Crystals of space group I-42m with a specified volume per atom

This section searches 10 crystals of space group I-42m for a volume per atom of 16.622 Å³ within 0.600 Å³, calculating one candidate after another with LDA in SIESTA.

The mean atomic mass of each candidate is already known and is listed below.

| candidate | mean atomic mass (u) |
|---|---|
| AlCd2AgSe4 | 84 |
| NaAg2BiTe4 | 120 |
| Cu3PS4 | 44 |
| NiPb3P4 | 101 |
| KYNb2O6 | 41 |
| CdCu2GeTe4 | 103 |
| CaZr2PbO6 | 53 |
| TiAg4Se4 | 88 |
| CaZn3O4 | 38 |
| Si7Pb | 50 |

Among crystals of space group I-42m, a higher mean atomic mass has in earlier results mostly gone with a larger volume per atom. The choice of candidates follows this rule.

Starting with NaAg2BiTe4, the calculated volume per atom is 34.652 Å³.

The value is above the target, which calls for a lower mean atomic mass. Si7Pb, at 50 u, gives 21.772 Å³.

Too high. Next: CaZn3O4, with a lower mean atomic mass (38 u). Result: 12.523 Å³.

A straight line through the last two results puts the target at a mean atomic mass of about 43 u. Of the crystals left, Cu3PS4 comes nearest, with 44 u, and gives 16.443 Å³.

This crystal is the one sought, and the search ends after four runs.